To find a crystal among 11 crystals of space group P2/m whose bulk modulus equals 48 GPa within 1 GPa, we calculated the bulk modulus candidate by candidate using PET-OMat-S+D3(BJ) in UPET. Earlier calculations provide the mean nearest-neighbour distance for each candidate, and these values are collected in the following table.

```
candidate   mean nearest-neighbour distance (Å)
SnPbI4                                     3.20
ZrPtSe4                                    2.58
MgAlSe2I                                   2.60
MgCdCl4                                    2.54
Sc2AlIn3N6                                 2.20
ScAgCl4                                    2.52
Sb4Se3S3                                   2.74
PtSnS4                                     2.43
Sb4Te5Se                                   3.00
ScAgI4                                     2.90
ScAgBr4                                    2.68
```

Among crystals of space group P2/m, earlier results indicate that a larger mean nearest-neighbour distance is mostly accompanied by a lower bulk modulus. This relation was used to select the next candidate.

The search started with MgCdCl4, whose bulk modulus comes out as 21 GPa. The value falls short of the target, and we therefore selected PtSnS4, whose mean nearest-neighbour distance of 2.43 Å is smaller. Its calculation gives 48 GPa. This candidate is accordingly the crystal in question, which brought the search to an end.